My goal was to find, among 12 crystals that contain indium, one whose longitudinal speed of sound comes to 3.747 km/s within 0.100 km/s. I ran PET-OMAD-S calculations in UPET for one candidate at a time.

From earlier calculations, the mean nearest-neighbour distance of each candidate is already known:

| candidate | mean nearest-neighbour distance (Å) |
|---|---|
| YIn2N3 (P-3m1) | 2.36 |
| GaIn2As3 (P3m1) | 2.54 |
| Ga2In3As4P (Imm2) | 2.53 |
| AlGaIn2Sb4 (P3m1) | 2.70 |
| InB4Sb5 (R3m) | 2.34 |
| Sc4In3N7 (R3m) | 2.26 |
| ScInN2 (C2/m) | 2.25 |
| In5As3N2 (R3m) | 2.36 |
| AlGaIn4Sb6 (P3m1) | 2.75 |
| In6Se7 (P2_1/m) | 2.72 |
| Al3InP4 (R3m) | 2.38 |
| Lu3In2Pt3Sn (Amm2) | 2.81 |

For crystals that contain indium, previous results suggest that a larger mean nearest-neighbour distance tends to mean a lower longitudinal speed of sound, and I picked candidates accordingly. First up was AlGaIn4Sb6, at 3.637 km/s. Too low. Next I took In6Se7, whose mean nearest-neighbour distance is smaller (2.72 Å), and got 3.092 km/s. This didn't follow the rule: In6Se7 took me further from the target. Evidently mean nearest-neighbour distance doesn't decide everything, so I continued. As the last result was too low, the search moved to a smaller mean nearest-neighbour distance and took AlGaIn2Sb4 (2.70 Å), giving 3.719 km/s. That makes this the crystal I was after, matching 3.747 km/s closely enough.